# Finding the pressure that gives Ga3Au (Pm-3n) the wanted mean nearest-neighbour distance

We're searching for the pressure that gives Ga3Au (Pm-3n) a mean nearest-neighbour distance of 2.621 Å, plus or minus 0.005 Å, by running PBE in the unnamed code at several settings. The set of possible runs is limited to 0, 2.5, 5 and 10 GPa.

We start at 5 GPa and get 2.666 Å.

The value so far is too high. We know that pressure usually brings the atoms closer together, so the next setting should lie on the side that corrects this. That points to 10 GPa, which gives 2.620 Å.

That meets the target of 2.621 Å within the tolerance. The search took two runs in total.

An interpolation between the runs puts an exact 2.621 Å at roughly 9.89 GPa.